For KScRu2O6 (P4/mmm), I look for the pressure at which the lattice parameter c comes to 7.4045 Å, within 0.0050 Å, using r2SCAN in VASP 6.6.1. I can run the calculations at 0, 3, 6 and 12 GPa and at no other settings.

Starting at 6 GPa, I get a value of 7.3829 Å.

So far the value comes out too low. I choose 0 GPa next because pressure usually shortens the lattice parameters, and it gives 7.4322 Å.

Drawing a straight line through the last two results, I expect the target near 3.4 GPa. I run the nearest available setting, 3 GPa, and get 7.4057 Å.

It falls within the tolerance, which ends the search after three runs.